### Searching among films with (11-20) faces for a prescribed ionisation energy

Which of 11 films with (11-20) faces has an ionisation energy of 5.259 eV, within 0.080 eV? Calculations with r2SCAN in GPAW 26.7.0 answer this, one candidate at a time. For each of the candidates, the band gap has been determined in previous calculations. The values are as follows.

| candidate | crystal structure | film | band gap (eV) |
|---|---|---|---|
| CdHgSeS(11-20) | R3m | 6.4 Å | 1.45 |
| HgPbS2(11-20) | R3m | 4.1 Å | 2.22 |
| MgCd2Te2Se(11-20) | P3m1 | 8.9 Å | 2.20 |
| SrAlSnH(11-20) | P3m1 | 8.9 Å | 0.58 |
| Zn4SeS3(11-20) | P3m1 | 5.7 Å | 3.15 |
| Mg3HgSe2S2(11-20) | P3m1 | 8.3 Å | 2.49 |
| InBiTe2(11-20) | R-3m | 9.0 Å | 0.36 |
| AlBN2(11-20) | R3m | 5.7 Å | 3.21 |
| ZnBeCdSe3(11-20) | P3m1 | 7.9 Å | 2.43 |
| Al2InPN2(11-20) | P3m1 | 6.9 Å | 0.82 |
| MgHgSe2(11-20) | R3m | 8.6 Å | 1.80 |

The candidates are chosen with a rule drawn from earlier results for films with (11-20) faces, in which those with a larger band gap have mostly shown a higher ionisation energy.

The search starts with MgHgSe2(11-20), and the result is 6.089 eV. Being too high, this points towards a smaller band gap. The candidate SrAlSnH(11-20), with a band gap of 0.58 eV, gives 4.034 eV. On a linear estimate from the last two results, the target corresponds to a band gap of roughly 1.31 eV. The closest remaining candidate is CdHgSeS(11-20), at 1.45 eV, which yields 5.810 eV. The value is above the target, and the next candidate is therefore Al2InPN2(11-20), whose band gap of 0.82 eV is smaller. Its result is 5.138 eV. The search ends after four runs without a crystal that meets the requirement. Both the values obtained and the guiding rule indicate that a band gap between 0.82 eV and 1.45 eV would be needed, yet no untried candidate has a band gap in that range. Of the crystals examined, Al2InPN2(11-20) came nearest, with 5.138 eV.